The aim was to identify, among 12 crystals of space group P4/mmm, a crystal whose Young's modulus is 56.0 GPa to within 9.0 GPa, with each candidate calculated in turn by PET-OMat-S in UPET.

For each candidate, the table below gives the volume per atom obtained in earlier calculations.

| candidate | volume per atom (Å³) |
|---|---|
| Sc3GaN4 | 11.191 |
| CoNiB2 | 7.788 |
| Al8CoCuRu2 | 16.427 |
| GeSnTeSe | 27.934 |
| Zn2AlCu3 | 13.009 |
| Lu5Y2GaN8 | 13.442 |
| SrAl2Ag | 22.302 |
| Fe6PdPt | 12.981 |
| NiAg2Ru | 14.962 |
| MnCoPt6 | 14.897 |
| Zr2CuPt | 18.102 |
| Ti2InW | 17.731 |

Among crystals of space group P4/mmm, a larger volume per atom has mostly gone with a lower Young's modulus in earlier results, and the choice of candidates is guided by this.

A first calculation for Al8CoCuRu2 gives 172.9 GPa.

As the result is too high, SrAl2Ag was taken next because of its larger volume per atom, 22.302 Å³, and it gives 60.0 GPa.

As this value agrees with 56.0 GPa within the tolerance, this is the crystal sought, and the search ends here.